This section describes a search for the biaxial strain in the (010) plane that brings the mean nearest-neighbour distance of WMo3S8 (Pmm2) to 2.4222 Å, within 0.0020 Å. All runs use PBE+D3(BJ) in VASP 6.6.1. Runs can be carried out at -3, -1.5, 0, +1.5 and +3 % only.

The first run, at 0 %, gives 2.4001 Å.

The present value is too low. As stretching a crystal usually moves its atoms apart, the appropriate next setting is +1.5 %. The calculation at this setting gives 2.4101 Å.

From the last two points, a linear estimate puts the target at roughly +3.3 %. Using +3 %, the nearest available setting, the calculation gives 2.4209 Å.

This value agrees with the target of 2.4222 Å within the tolerance, so no further run is required.